Target minimum direct gap: candidates among crystals that contain aluminium

Among 12 crystals that contain aluminium, we look for a minimum direct gap of 3.96 eV within 0.20 eV, calculating one candidate after another with G0W0@PBEsol in VASP. All crystals entered the calculations in structures previously relaxed with PBE. We start from the mean atomic mass of each candidate, already available and shown below.

```
candidate,structure,mean atomic mass (u)
AlInSbP,Pmm2,74
AlInO3,P6_3/mmc,38
ScAl2BiO6,R3,40
NbAlO4,P-4m2,31
Al3InO6,R3,29
YAl3O6,R3,27
AlGaBN3,P3m1,25
Ga3AlN4,P-43m,37
Al2InBN4,P3m1,29
Al4N3F3,C2,21
Al2O3,Pnnm,20
Al2O3,C2/m,20
```

Candidates are chosen using a trend seen in earlier results for crystals that contain aluminium. Those with a higher mean atomic mass mostly show a smaller minimum direct gap.

The first candidate is Al3InO6, and its minimum direct gap comes out as 5.64 eV.

Since the value is above the target, we turn to ScAl2BiO6, with a higher mean atomic mass of 40 u. It returns 4.07 eV.

The result for ScAl2BiO6, 4.07 eV, is close enough to 3.96 eV. That ends the search after two runs.